Among 9 crystals that contain yttrium, I look for one with a density of 6.96 g/cm³, allowing 0.30 g/cm³ either way. Each candidate is calculated separately with r2SCAN in the unnamed plane-wave code.

The mean atomic mass of each candidate is already known and is listed below.

| candidate | mean atomic mass (u) |
|---|---|
| Y2ScInN4 (R-3m) | 49 |
| Sr3YSi8 (R32) | 48 |
| YAu2 (I4/mmm) | 161 |
| Ba2YNbO6 (Fm-3m) | 55 |
| Y2ScAlO6 (P4/mmm) | 35 |
| Y2Si2S7 (C2/m) | 42 |
| YScSiGeO7 (P1) | 32 |
| YPdBi (half-Heusler) | 135 |
| YPtBi (half-Heusler) | 164 |

I choose the next candidate using a trend from earlier results: in crystals that contain yttrium, a higher mean atomic mass mostly comes with a higher density.

1. My first calculation is for Y2ScAlO6, and it gives 5.06 g/cm³.
2. Since the value is too low, I choose a crystal with a higher mean atomic mass, namely Ba2YNbO6 at 55 u. Its result is 6.06 g/cm³.
3. Too low, so the next candidate should have a higher mean atomic mass. I pick YPdBi, with 135 u, which gives 8.98 g/cm³.

If the results so far and the search rule are right, the wanted crystal has a mean atomic mass between 55 u and 135 u. I find no untried candidate in that range, so I end the search here. The closest I got was Ba2YNbO6, at 6.06 g/cm³, against a target of 6.96 g/cm³.